Calculations with GFN1-xTB in tblite 0.8.0 serve to find the pressure at which the lattice parameter a of WS2 (R3m) equals 3.1853 Å within 0.0020 Å. No settings other than 0, 1.5, 3 and 4.5 GPa were accessible to the calculations.

The first run, at 0 GPa, gives 3.2003 Å. The value so far is too high. Since pressure usually shortens the lattice parameters, the next setting is 1.5 GPa, which gives 3.1849 Å. With this value inside the tolerance, no further runs are needed. An interpolation between the runs places exactly 3.1853 Å at about 1.46 GPa.